We go through 12 crystals of three elements one at a time, computing the maximum zone-centre phonon frequency without LO shift with AM05 in Quantum ESPRESSO, until one lands within 20 cm⁻¹ of 579 cm⁻¹. Below, the table gives each candidate with its volume per atom from earlier calculations.

```
candidate         structure  volume per atom (Å³)
CaTiO3     cubic perovskite                 11.42
CaSnO3     cubic perovskite                 13.09
BaZrO3     cubic perovskite                 14.77
CsNbO3                 P4mm                 17.98
Sc2SeO2              I4/mmm                 14.51
BaTiO3                  R3m                 12.95
Cu2PbS2              I4/mmm                 17.20
Ba2PCl                 R-3m                 35.03
VFeBi          half-Heusler                 16.66
CaCdPt2             Heusler                 18.22
LuYO3                  P3m1                 12.70
GaInSb2               P-4m2                 31.69
```

The choice follows a trend from earlier results: in crystals of three elements, the volume per atom and maximum zone-centre phonon frequency without LO shift mostly move in opposite directions, so a larger volume per atom points to a lower maximum zone-centre phonon frequency without LO shift.

Ba2PCl goes first, with a maximum zone-centre phonon frequency without LO shift of 222 cm⁻¹.

The result lies below the target. Next is CaCdPt2, whose volume per atom is smaller (18.22 Å³), and it yields 236 cm⁻¹.

We need a higher value and turn to CaTiO3, with a smaller volume per atom of 11.42 Å³. It returns 577 cm⁻¹.

This crystal is the one the search looks for, so it stops here.